# Target volume per atom for Re2PbO6 (R-3m): search over the strain along [0001] under uniaxial stress

Calculations with PBE in VASP 6.6.1 are used to find at which strain along [0001] under uniaxial stress the volume per atom of Re2PbO6 (R-3m) comes to 13.428 Å³, within 0.030 Å³. The available settings are -2.4, -1.2, 0, +1.2 and +2.4 %. No other settings can be run.

The search begins at 0 %, which gives 13.619 Å³.

The last result is too high, and stretching a crystal usually gives it more volume. The next setting is -1.2 %. It yields 13.448 Å³.

The target is met within the tolerance, and the search is complete.